Using PBEsol in GPAW, I searched for the biaxial strain in its plane at which BiCl3 (single layer) has an electron affinity of 4.20 eV, within 0.01 eV. I can only run the calculation at the following settings: -2.4, -1.2, 0, +1.2 and +2.4 %.

At 0 %, the first run gives 4.32 eV. Too high, but from one run alone I could not tell which way to move. A second run at +2.4 % gives 4.46 eV. Drawing a straight line through the last two points puts the target at about -2.1 %. At -2.4 %, the closest available setting, the result is 4.20 eV. That result lies close enough to the target of 4.20 eV, and the search stops after three runs.

The runs described above are listed below in chronological order.

| strain (%) | electron affinity (eV) |
|---|---|
| 0 | 4.32 |
| 2.4 | 4.46 |
| -2.4 | 4.20 |